### Finding the strain along [0001] under uniaxial stress that brings InP (wurtzite) to a chosen mean nearest-neighbour distance

We look for the strain along [0001] under uniaxial stress that brings the mean nearest-neighbour distance of InP (wurtzite) to 2.560 Å, within 0.001 Å, using r2SCAN calculations in the unnamed code. Only the settings 0, +1.5, +3 and +4.5 % are available for calculation.

The search opens at 0 % with a result of 2.556 Å. So far the result is too low, and physics points the way: stretching a crystal usually moves its atoms apart. The search therefore tries +1.5 % and obtains 2.560 Å. That is within the tolerance, so the search stops here.